The question addressed here is what biaxial strain in the (001) plane gives ScAlN2 (P-4m2) a Debye temperature of 592.8 K, to within 3.0 K. Each step is a calculation with PBEsol, carried out in Quantum ESPRESSO. The available settings are limited to -2.4, -1.6, -0.8 and 0 %.

The search begins at −1.6 %, which yields 575.0 K. This is too low, and a single run does not show which direction to take, so a second run is made at −0.8 %. It gives 592.9 K. This is within the tolerance of the target, so the search ends here.